This memo sets out a search among 16 films with (001) faces for an ionisation energy of 6.03 eV within 0.20 eV, calculating one candidate at a time with HSE06@PBE in GPAW. Structural relaxation was carried out separately, with PBEsol, prior to these calculations. Values of band gap from earlier calculations are available for all candidates and are given here.

| candidate | crystal structure | film | band gap (eV) |
|---|---|---|---|
| LiAlO2(001) | P4_12_12 | 9.4 Å | 5.515 |
| BaO(001) | rock salt | 11.2 Å | 3.298 |
| SnSO(001) | P2_13 | 11.5 Å | 1.977 |
| HfO2(001) | P4_2/mnm | 4.8 Å | 4.112 |
| Li2HIO(001) | Pnma | 6.5 Å | 4.911 |
| AgCl(001) | rock salt | 10.9 Å | 2.553 |
| Na2SO4(001) | Fddd | 6.2 Å | 6.470 |
| PbSe(001) | rock salt | 12.2 Å | 1.251 |
| NaSb(001) | P2_1/c | 16.4 Å | 1.198 |
| ZrNF(001) | P2_1/c | 5.3 Å | 2.322 |
| ZrGeO4(001) | I4_1/a | 13.2 Å | 5.915 |
| Si(001) | diamond | 8.2 Å, H-capped | 2.145 |
| Ge2PbSe3(001) | – | 9 Å, Ge at the surface | 1.085 |
| LiI(001) | rock salt | 8.9 Å | 5.173 |
| ZrS2(001) | P2_1/c | 12.4 Å | 2.023 |
| ZnP2(001) | P4_12_12 | 9.2 Å | 2.133 |

Past results for films with (001) faces suggest that a larger band gap mostly means a higher ionisation energy, and this is used to guide the search. The first candidate is Li2HIO(001), with an ionisation energy of 6.68 eV. Being too high, this points towards a smaller band gap. The candidate HfO2(001), with a band gap of 4.112 eV, gives 5.96 eV. The target is met by HfO2(001), at 5.96 eV. The search took two runs.